This search finds the biaxial strain in the (100) plane that brings the density of MgSnPb3S5 (I4mm) to 6.29 g/cm³, with a tolerance of 0.01 g/cm³. All runs were done with PBEsol in VASP. For this question, the choice is limited to 0, +1, +2 and +3 %, since those are the only settings at which runs are possible.

The first run, at 0 %, gives 6.38 g/cm³.

At this point the result is too high. It is known that stretching a crystal usually lowers its density. Following that, the next run uses +1 %, and the value there is 6.30 g/cm³.

This is acceptably close to the target of 6.29 g/cm³, so the search is complete.